The question is which biaxial strain in the (110) plane brings the mean nearest-neighbour distance of KCl (rock salt) to 3.1143 Å, within 0.0010 Å. Calculations with PBEsol in Quantum ESPRESSO 7.5 answer it. The set of possible settings is limited to -2, -1, 0, +1 and +2 %.

Run one is at +2 %. It gives 3.1190 Å.

The value so far is too high. It is known that stretching a crystal usually moves its atoms apart. This points to +1 %. The run there gave 3.1149 Å. The result lies within the tolerance. No further runs are needed.